### The band gap of AlCuO2 (R-3m) as a function of pressure

Using LDA in Quantum ESPRESSO, we search for the pressure that gives AlCuO2 (R-3m) a band gap of 2.269 eV, within a tolerance of 0.007 eV. Only the settings 0, 2, 4, 6 and 8 GPa can actually be computed here.

We start at 0 GPa and get 2.138 eV. We started at the edge of the range and landed too low. From here the search can only go one way, so we try 4 GPa. This gives 2.208 eV. From a linear estimate, the target should lie near 7.5 GPa. The closest setting available is 8 GPa, giving 2.273 eV. That is within the tolerance, so the search ends here after three runs.